**A wanted maximum zone-centre phonon frequency without LO shift among crystals of space group Pm**

I look for a maximum zone-centre phonon frequency without LO shift of 697.0 cm⁻¹, within 20.0 cm⁻¹, among 12 crystals of space group Pm. Each candidate is calculated separately with PET-OMat-S in UPET.

I already have the mean atomic mass for each candidate. It is listed here:

```
candidate,mean atomic mass (u)
AlGa5N6,38.30
HfV3Si3Ge,61.03
Ti3PtSi4,56.38
Sb2Te2Se,115.54
YScAl2N4,30.48
TaNiIr2Si4,92.05
Mn3PdIrMo3,93.91
GeSn2Pb,129.31
Zr3SiGe2N8,39.93
GaIn2TlSb4,123.85
MnFe4Co,56.21
AlNi2Cu3,55.83
```

I rely on a trend seen in earlier results for crystals of space group Pm: a higher mean atomic mass usually means a lower maximum zone-centre phonon frequency without LO shift.

Starting with AlNi2Cu3: 340.4 cm⁻¹. Too low a result was obtained, and the next candidate, AlGa5N6, was picked for its lower mean atomic mass of 38.30 u. Its result is 710.2 cm⁻¹. That matches 697.0 cm⁻¹, so the search ends here.